## A crystal with a target minimum direct gap among crystals that contain sulfur

Which of 14 crystals that contain sulfur has a minimum direct gap of 4.1 eV, within 0.1 eV? I calculated the minimum direct gap for one candidate at a time, using HSEsol in the unnamed plane-wave code. The geometries come from a prior relaxation with PBEsol.

Each candidate's mean atomic mass is known beforehand and listed here.

```
candidate            mean atomic mass (u)
Zn3SeS2 (Imm2)                         57
CaPb3Se2S2 (P4/mmm)                   110
Ag5BiS4Cl2 (Amm2)                      79
Zn3Be2SeS4 (R3m)                       42
ZnPbS2 (R-3m)                          84
BaSrZn2S2O2 (Amm2)                     56
Ag5S4NCl2 (Amm2)                       63
Pb4Te2SeS (P2/m)                      149
CdPbSeS (Pmm2)                        108
Mg3Cd3SeS5 (Pmm2)                      54
Ag5PS4Cl2 (Amm2)                       64
Zr2HfSnS2O6 (Fmm2)                     53
Li3NbS4 (P-43m)                        30
Mg3HgTeS3 (Cm)                         62
```

For crystals that contain sulfur, earlier results show a smaller minimum direct gap mostly in those with a higher mean atomic mass. The search follows this.

CdPbSeS comes first. The calculation gives 1.9 eV. That is too low, so the next candidate has a lower mean atomic mass: Mg3Cd3SeS5, at 54 u. It gives 1.9 eV. The value is too low, so a lower mean atomic mass is needed. Li3NbS4, at 30 u, gives 4.1 eV. This is the crystal I was looking for, so the search ends here.